**Finding the strain along [111] under uniaxial stress that gives TiNiGe (half-Heusler) a target band gap**

The question is at which strain along [111] under uniaxial stress the band gap of TiNiGe (half-Heusler) reaches 0.776 eV, within 0.004 eV. I approached it with HSE06 calculations in the unnamed plane-wave code. No settings other than 0, +0.8, +1.6 and +2.4 % can be used for the runs.

At +1.6 %, the calculation gives 0.803 eV.

The value is above the target. Since one point does not indicate the direction, I tried +0.8 % next, which gave 0.833 eV.

Drawing a straight line through the two most recent points puts the target near +2.32 %, so the next run is at +2.4 %, the closest setting available, and it yields 0.774 eV.

The result is within the tolerance, which ends the search after three runs.

All of the runs discussed so far are collected in the following table, in the sequence in which they were performed.

```
strain (%)  band gap (eV)
1.6                 0.803
0.8                 0.833
2.4                 0.774
```